Which of the crystals that contain tungsten has the wanted minimum direct gap

Which of 14 crystals that contain tungsten has a minimum direct gap of 1.33 eV, within 0.02 eV? We calculate the minimum direct gap for one candidate at a time with r2SCAN+D3(BJ) in VASP. We already know the volumes per atom from earlier calculations. They are:

| candidate | volume per atom (Å³) |
|---|---|
| WMoSe4 (Pmmn) | 20.5 |
| W4TeSe4S3 (P3m1) | 20.1 |
| WS3 (P4/ncc) | 23.9 |
| W2MoSeS5 (Cm) | 18.4 |
| W4Se7S (R3m) | 20.3 |
| W2MoS6 (P3m1) | 17.9 |
| WSeS (C2/m) | 19.3 |
| WMo3S8 (Imm2) | 17.9 |
| WMoS4 (P-3m1) | 17.9 |
| WMo3Se2S6 (Imm2) | 18.6 |
| W4TeSe6S (Cm) | 20.8 |
| W2SeS3 (Pm) | 18.6 |
| WMo3S8 (Cm) | 17.9 |
| W2SeS3 (P2_1/m) | 18.7 |

A guide for crystals that contain tungsten: when the volume per atom is larger, the minimum direct gap is mostly smaller. Earlier results show this.

W2SeS3 (P2_1/m) is tried first. Its minimum direct gap is 1.62 eV. We need to come down, so we choose WMoSe4, whose volume per atom is larger, at 20.5 Å³. This gives 1.34 eV. The target was 1.33 eV, and this crystal meets it. We stop after two runs.